At which share of Hf replaced by Zr does the lattice parameter a of HfO2 (P4_2/nmc) reach 3.6103 Å, within 0.0030 Å? Calculations with SevenNet-0 in SevenNet can answer this. Runs were possible at a fixed set of settings only. These were 0, 25, 50 and 75 %.

At 25 %, the calculation gives 3.6053 Å.

The result is below the target. We need a second point to learn the direction. At 75 %, we get 3.6312 Å.

Since 25 % and 75 % fall on either side of the target, 50 % comes next. It yields 3.6191 Å.

Between 25 % and 50 % there are no other settings to try. Their results fall on either side of 3.6103 Å, but neither is close enough. The nearer one is 25 %, which gives 3.6053 Å. A straight line between the two results crosses the target at about 34 %.